### Which of the crystals of the CsCl type has the wanted Debye temperature

I searched 10 crystals of the CsCl type for a Debye temperature of 441.8 K, allowing 4.0 K either way, calculating one candidate at a time with AM05 in VASP.

Here are the candidates with their mean atomic mass, which I had before the search.

| candidate | mean atomic mass (u) |
|---|---|
| TiRu | 74.5 |
| RuGe | 86.8 |
| ScRu | 73.0 |
| HfRu | 139.8 |
| NbMo | 94.4 |
| TiOs | 119.0 |
| OsSi | 109.2 |
| ZrOs | 140.7 |
| HfOs | 184.4 |
| ZrRu | 96.1 |

Earlier results show that, among crystals of the CsCl type, a higher mean atomic mass mostly goes with a lower Debye temperature. This guided which candidate I tried next. The first candidate was TiRu. Its Debye temperature came out as 505.9 K. The result was above the target, so the next run was OsSi, with its higher mean atomic mass of 109.2 u. It gave 463.8 K. The last two results place the target at a mean atomic mass of about 127.3 u on a straight line. Nearest among the remaining crystals is TiOs (119.0 u), which gave 441.1 K. The value is close enough to 441.8 K, so this crystal is the one I wanted, found after three runs.